Determination of the pressure at which Sc2SeS2 (I-4m2) attains a target density

The pressure at which the density of Sc2SeS2 (I-4m2) reaches 3.651 g/cm³, within 0.010 g/cm³, was sought by calculations at the LDA level with GPAW. Calculations can be performed only at the following settings: 0, 1.5, 3 and 6 GPa.

The search was started at 0 GPa. The result was 3.403 g/cm³. So far the result is too low. It is known that pressure raises the density. Accordingly, 3 GPa is chosen as the next setting, and 3.534 g/cm³ is obtained. The last two results, joined by a straight line, place the target at about 5.7 GPa. At 6 GPa, the nearest setting available, 3.653 g/cm³ was obtained. This lies within the tolerance, and the search is ended.